Which of 15 crystals with the rock-salt structure has a shear modulus of 226 GPa, within 8 GPa? To answer this, we calculate the shear modulus of one candidate after another with rev-vdW-DF2 in CP2K.

For each candidate, the volume per atom has already been calculated. The table gives these values.

| candidate | volume per atom (Å³) |
|---|---|
| CsH | 32.110 |
| SrO | 17.529 |
| InN | 13.134 |
| NbN | 10.829 |
| GaN | 9.778 |
| ZrN | 12.138 |
| KH | 22.305 |
| ScN | 11.359 |
| RbH | 26.678 |
| YP | 22.607 |
| NaF | 12.544 |
| TaC | 11.001 |
| InSe | 25.909 |
| CaO | 14.001 |
| AlN | 8.402 |

Among crystals with the rock-salt structure, a larger volume per atom has mostly gone together with a lower shear modulus in earlier results. We use this tendency to choose among the candidates.

Starting with RbH, we obtain 10 GPa. The value lies below the target, which points to a crystal with a smaller volume per atom. For AlN, with 8.402 Å³, the result is 222 GPa. This crystal is therefore the one sought, and the search ends here.